To find the biaxial strain in the (100) plane giving Al2Cu2TeS3 (C2) a mean nearest-neighbour distance of 2.3194 Å (tolerance 0.0004 Å), a series of PBEsol calculations was run in VASP. Only the settings 0, +0.75, +1.5 and +2.25 % can be run.

The search starts at 0 %, with a result of 2.3137 Å. The current result is too low. Since stretching a crystal usually moves its atoms apart, the next run uses +0.75 %, on the side this indicates. It gives 2.3167 Å. A straight line through the last two runs reaches the target at about +1.42 %. The nearest available setting is +1.5 %, which gives 2.3196 Å. This meets the target of 2.3194 Å within the tolerance, and the search stops here.

A complete list of the runs, in order of execution, follows.

```
strain (%),mean nearest-neighbour distance (Å)
0,2.3137
0.75,2.3167
1.5,2.3196
```